At which biaxial strain in the (100) plane does the band gap of AlGa3In2N6 (Cm) come to 2.00 eV, give or take 0.01 eV? We answer this with HSE06@PBE runs in GPAW. The crystal structures were relaxed beforehand with PBE. The available settings are limited to -1.2, 0, +1.2 and +2.4 %, and the answer must be sought among these.

Starting point 0 %, result 2.04 eV. Too high so far. To see which direction helps, a second run at +2.4 %: 1.92 eV. A straight line through the last two runs hits the target at about +0.8 %. The nearest available setting is +1.2 %, which gives 1.99 eV. This falls within the tolerance of the target, and the search ends after three runs.

For the record, every run described so far is listed below in the order it was done.

| strain (%) | band gap (eV) |
|---|---|
| 0 | 2.04 |
| 2.4 | 1.92 |
| 1.2 | 1.99 |